**Search among crystals of space group P3m1 that contain sulfur for a chosen lattice parameter a**

The target is a lattice parameter a of 4.1798 Å, with a tolerance of 0.0100 Å. The candidates are 11 crystals of space group P3m1 that contain sulfur. The lattice parameter a comes from PBEsol+D3(BJ) calculations in SIESTA, one crystal at a time.

The table below gives the known mean atomic mass of every candidate.

```
candidate  mean atomic mass (u)
Cd3TeS2                      88
MgCdS2                       50
Zn3TeS2                      65
CdZnS2                       60
MgS                          28
Cd2SeS                       84
Mg2SeS                       40
Hg3TeS2                     132
BiSbS2                       99
Ga4TeSeS2                    69
CdHgSeS                     106
```

The choice is guided by earlier results for crystals of space group P3m1 that contain sulfur. In these, a higher mean atomic mass mostly comes with a larger lattice parameter a. Starting with MgCdS2 gives 4.0412 Å. Below the target. The search turns to Cd2SeS, whose mean atomic mass is 84 u, a higher value. Its result is 4.1798 Å. The search ends with this crystal, after two runs. Its result is within the tolerance.